Among 9 crystals of space group Fm-3m, I want one whose density of states near the Fermi level is 0.729 states/eV per atom, within 0.030 states/eV per atom. I run PBEsol in VASP, one candidate after another.

From previous calculations, the candidates have the following mean nearest-neighbour distances:

```
candidate	mean nearest-neighbour distance (Å)
PdPt3	2.6922
HfRuPb2O6	2.1462
MgSc6CdC2	2.4610
Rb2KVF6	2.2313
ScPb2PSe6	2.6338
ZrRuPb2O6	2.1478
Ca3Ga	3.3579
BaSrV2O6	2.0931
TiRh7	2.6786
```

My choice follows earlier results for crystals of space group Fm-3m, in which the density of states near the Fermi level is mostly higher where the mean nearest-neighbour distance is larger. I start with PdPt3. Its density of states near the Fermi level comes out at 0.957 states/eV per atom. That is above the target. Next is MgSc6CdC2, with a smaller mean nearest-neighbour distance of 2.4610 Å. Result: 1.365 states/eV per atom. The rule of thumb fails for MgSc6CdC2: its result moved away from the target. The mean nearest-neighbour distance alone is not enough. I continue. Being above the target, the result points toward a smaller mean nearest-neighbour distance, so we calculate BaSrV2O6 (2.0931 Å) and find 0.330 states/eV per atom. A straight line through the last two results puts the target at a mean nearest-neighbour distance of about 2.2349 Å. Of those left, Rb2KVF6 comes nearest, at 2.2313 Å. It gives 0.755 states/eV per atom. This is the crystal I was looking for.